The task is to find which of 10 films with (11-20) faces has an ionisation energy of 5.66 eV, within 0.07 eV. The ionisation energy is calculated for one candidate at a time, with LDA in CP2K. All structures had been relaxed with PBEsol before the properties were calculated with a different method. The following table gives the band gap of every candidate, as found in earlier calculations.

\begin{tabular}{lrrr}
\hline
candidate & crystal structure & film & band gap (eV) \\
\hline
PbSbAsO6(11-20) & P312 & 10.3 Å & 2.343 \\
ZnGeN2(11-20) & R3m & 9.5 Å & 0.299 \\
MgTe(11-20) & wurtzite & 6.8 Å & 2.574 \\
MgPbO3(11-20) & R3c & 8.1 Å & 0.650 \\
YAlO3(11-20) & R-3c & 10.5 Å & 4.036 \\
In2PN(11-20) & P3m1 & 7.6 Å & 0.626 \\
Y2ScAlO6(11-20) & P-6m2 & 7.0 Å & 3.146 \\
InAgS2(11-20) & P3m1 & 4.1 Å & 1.847 \\
Ga5As2P3(11-20) & R3m & 5.9 Å & 0.234 \\
Ga2In2SbAs3(11-20) & R3m & 10.6 Å & 0.588 \\
\hline
\end{tabular}

Among films with (11-20) faces, a larger band gap has mostly gone together with a higher ionisation energy in earlier results. This trend, which we apply only within films with (11-20) faces, guides our choice.

Beginning with MgPbO3(11-20), we find an ionisation energy of 7.13 eV. That is too high, so the next candidate should have a smaller band gap: Ga5As2P3(11-20), with 0.234 eV, which gives 5.33 eV. A linear estimate based on the last two results gives a band gap of about 0.310 eV, and ZnGeN2(11-20), with 0.299 eV, is closest among the remaining candidates. Its result is 5.68 eV. The search is thus finished after three runs, since this crystal is the one we set out to find.